## Finding the pressure that gives KSnI3 (cubic perovskite) a target change in volume per atom

The aim is to find the pressure that brings the change in volume per atom of KSnI3 (cubic perovskite) to −9.757 %, within 0.700 %. Each run is an r2SCAN calculation in GPAW. For reference, the available settings are 2, 4, 6 and 8 GPa, and no others.

The first run, at 4 GPa, gives −15.249 %.
The first value falls short of the target. A second run at 2 GPa shows the direction of change and gives −9.411 %.
The result meets the target within the tolerance, which ends the search after two runs.